We look among 9 crystals of space group Cm for one with a minimum direct gap of 2.6 eV, within 0.1 eV. The minimum direct gap is calculated with PBE in CP2K, one candidate after another. These calculations start from structures relaxed with PBEsol, not with the method used for the properties themselves.

Before the search begins, the mean atomic mass is known for all candidates. The values are listed below.

```
candidate      mean atomic mass (u)
Ti3GeO8                          29
Al2InAs3                         66
Al2InP3                          44
Al4AsP3                          34
YSc3Ga2N6                        37
Al2InSb3                         89
Rb3Ge3I6Br2Cl                    95
YScInN3                          48
Sc3Ga2InN6                       39
```

The search is guided by a trend seen in earlier results for crystals of space group Cm, namely that those with a higher mean atomic mass mostly have a smaller minimum direct gap.

Starting with Al4AsP3, we obtain a minimum direct gap of 1.7 eV.

We are below the target, so a crystal with a lower mean atomic mass comes next. For Ti3GeO8, with 29 u, the value is 2.6 eV.

With this value inside the tolerance, the search is complete after two runs, and this crystal is the one sought.